## Which of the films with (11-20) faces has the wanted electron affinity

We search 12 films with (11-20) faces for one with an electron affinity of 4.23 eV, within 0.09 eV. One candidate at a time is calculated with r2SCAN in VASP.

The table below lists the band gap for each candidate. These values come from earlier calculations.

```
candidate,crystal structure,film,band gap (eV)
ZnHg4Te5(11-20),R3m,6.8 Å,1.15
Al2GaAsP2(11-20),P3m1,7.8 Å,1.59
Sn2Pb3Se4S(11-20),R3m,8.5 Å,1.19
MgO(11-20),wurtzite,8.3 Å,3.71
In5As4P(11-20),R3m,4.3 Å,1.90
ZnCdO2(11-20),R3m,5.1 Å,1.32
GeTe(11-20),R3m,6.3 Å,0.78
Ga2AsN(11-20),R3m,7.2 Å,0.80
Cd2Hg2Te3Se(11-20),R3m,11.6 Å,0.90
InAs(11-20),wurtzite,10.7 Å,1.14
LuZnCuAs2(11-20),P3m1,4.0 Å,1.41
ScGaN2(11-20),P3m1,6.7 Å,2.33
```

Earlier results for films with (11-20) faces show that those with a larger band gap mostly have a smaller electron affinity. This rule guides the choice of the next candidate.

Candidate 1 is Sn2Pb3Se4S(11-20), with a calculated electron affinity of 3.38 eV. This is too low, so the next candidate should have a smaller band gap. We take GeTe(11-20), whose band gap is 0.78 eV. It gives 4.32 eV. The value is within the tolerance. This crystal is therefore the one sought, and the search ends after two runs.